**The ionisation energy of films that contain oxygen and the closest match to a target**

Of 8 films that contain oxygen, one is sought whose ionisation energy comes to 7.192 eV, within 0.070 eV. Each candidate is calculated in turn with TM in VASP 6.6.1. Relaxation of the crystal structures was done first, with HSE06. Each candidate's band gap, as found in earlier calculations, appears in the table below.

| candidate | crystal structure | film | band gap (eV) |
|---|---|---|---|
| NbGaO4(001) | P2/c | 4.9 Å | 2.9 |
| Ga2O3(010) | Pbcn | 5.0 Å | 1.4 |
| SrTa2O6(11-20) | P-31m | 10.6 Å | 4.2 |
| HfO2(110) | P2_1/c | 10.8 Å | 2.8 |
| CaSnO3(10-11) | R-3 | 18.2 Å | 1.8 |
| GaBiTeO6(11-20) | P312 | 5.2 Å | 2.6 |
| ZnSiO3(11-20) | R-3 | 9.5 Å | 3.0 |
| ScZrTaO6(100) | P4_2nm | 4.8 Å | 4.0 |

Earlier results for films that contain oxygen show that those with a larger band gap mostly have a higher ionisation energy. This guides the choice among the candidates.

The calculation for NbGaO4(001) comes first and yields 7.031 eV.

The result is too low. A crystal with a larger band gap follows, ZnSiO3(11-20) at 3.0 eV, and gives 7.124 eV.

This is the crystal that was looked for, and the search stops here.